One candidate at a time, the minimum optical phonon frequency of 12 crystals that contain magnesium is calculated with PET-OMAD-S in UPET until one lies within 7.00 cm⁻¹ of 104.64 cm⁻¹.

Each candidate's mean atomic mass, known beforehand, appears in the table below.

<table>
<tr><th>candidate</th><th>structure</th><th>mean atomic mass (u)</th></tr>
<tr><td>MgZn5Se6</td><td>Pmm2</td><td>68.75</td></tr>
<tr><td>MgCd2Te3</td><td>P3m1</td><td>105.32</td></tr>
<tr><td>LuYMg6</td><td>P4/mmm</td><td>51.21</td></tr>
<tr><td>CaMgSi</td><td>P4/nmm</td><td>30.82</td></tr>
<tr><td>SrMg4Si3</td><td>P4/mmm</td><td>33.64</td></tr>
<tr><td>MgZnO2</td><td>P-6m2</td><td>30.42</td></tr>
<tr><td>MgCdAgSn</td><td>F-43m</td><td>90.82</td></tr>
<tr><td>MgAl4GeN6</td><td>Cm</td><td>24.08</td></tr>
<tr><td>MgCl2</td><td>Pnnm</td><td>31.74</td></tr>
<tr><td>Mg3P2</td><td>P-3m1</td><td>26.97</td></tr>
<tr><td>MgZn2TeSe2</td><td>P3m1</td><td>73.43</td></tr>
<tr><td>La6MgAl</td><td>P4/mmm</td><td>110.59</td></tr>
</table>

Among crystals that contain magnesium, a higher mean atomic mass has mostly gone with a lower minimum optical phonon frequency in earlier results. The choice of candidates follows this trend.

Starting with CaMgSi, the calculation gives 140.99 cm⁻¹. Since the result is above the target, the next candidate has a higher mean atomic mass. The choice is LuYMg6 (51.21 u), which gives 37.96 cm⁻¹. According to a straight line through the last two points, a mean atomic mass of about 38.01 u should meet the target. The closest remaining choice, SrMg4Si3 at 33.64 u, gives 103.63 cm⁻¹. Its value matches the target of 104.64 cm⁻¹ within the tolerance, so the search ends here.